**Matching a wanted volume per atom within crystals that contain mercury**

Task: among 11 crystals that contain mercury, find one whose volume per atom is 27.5 Å³, within 0.9 Å³. Candidates are computed one after another. We use PBE in the unnamed code.

Below, each candidate appears with its known mean atomic mass.

```
candidate    structure  mean atomic mass (u)
Cd2Hg3O5          C2/m                  90.7
Hg2H3F            P4mm                  70.5
NaBe6Hg          Fm-3m                  34.7
HgS2            I4/mmm                  88.2
Cd3HgTe4        P4/mmm                 131.0
CdHg2Te3        I4/mmm                 149.4
CdHgS2           P-6m2                  94.3
HgF3             Fm-3m                  64.4
RbHg            P4/mmm                 143.0
Hg3PdBr3Cl2     P4/mmm                 113.2
HgW          CsCl type                 192.2
```

Among crystals that contain mercury, a higher mean atomic mass mostly goes with a larger volume per atom. Earlier results show this. We use it to pick the next candidate. The first calculation is for Hg3PdBr3Cl2. It yields 34.0 Å³. This is too high. So a crystal with a lower mean atomic mass comes next. That is CdHgS2, with a mean atomic mass of 94.3 u. It gives 27.1 Å³. That is the crystal we wanted. The search took two runs.